The goal is a minimum optical phonon frequency of 32.35 cm⁻¹, within 3.00 cm⁻¹. We test 12 crystals of space group R3m one by one, using PET-OMat-S in UPET.

The table lists the bulk modulus of each candidate, taken from earlier calculations.

| candidate | bulk modulus (GPa) |
|---|---|
| Cd5Te4Se | 36.05 |
| Si4Ge4SnC | 70.63 |
| Sc2Ni2SnSe | 94.05 |
| MnHgTe2 | 34.94 |
| Ti2AlPd2P | 135.97 |
| YNbCS | 139.28 |
| Zn3Hg5Se7S | 46.63 |
| AlCu3Pt | 150.24 |
| B5Sb3As2 | 106.18 |
| ZrTi2Cr2N5 | 234.85 |
| Si13Ge | 84.74 |
| In5As3P2 | 51.59 |

The choice follows a trend from earlier results for crystals of space group R3m: where the bulk modulus is higher, the minimum optical phonon frequency is mostly higher.

For YNbCS, the first candidate, the minimum optical phonon frequency is 153.93 cm⁻¹. Too high, so a crystal with a lower bulk modulus is tried: MnHgTe2, at 34.94 GPa, which gives 27.41 cm⁻¹. A straight line through the last two results puts the target at a bulk modulus of about 39.01 GPa. Of the remaining candidates, Cd5Te4Se comes nearest, at 36.05 GPa. It gives 20.94 cm⁻¹. The value for Cd5Te4Se moved away from the target. Thus bulk modulus is not the only factor. We go on. Since the value is too low, we try In5As3P2. Its bulk modulus of 51.59 GPa is higher. The result is 33.28 cm⁻¹. The result is close enough to 32.35 cm⁻¹, so this is the crystal looked for.